**Finding the biaxial strain in the (001) plane that gives Cs2GeCl6 (Fm-3m) a chosen volume per atom**

The question is which biaxial strain in the (001) plane brings the volume per atom of Cs2GeCl6 (Fm-3m) to 30.315 Å³, within 0.040 Å³. Calculations with PET-MAD-S 1.6 in UPET answer it. The set of possible settings is limited to -2.25, -1.5, -0.75 and 0 %.

The search starts at 0 %. The result is 30.590 Å³. So far the result is too high. Since stretching a crystal usually gives it more volume, the next setting is -0.75 %. It gave 30.312 Å³. This matches the target within the tolerance. The search ends here. For an exact 30.315 Å³, interpolation between runs suggests about -0.742 %.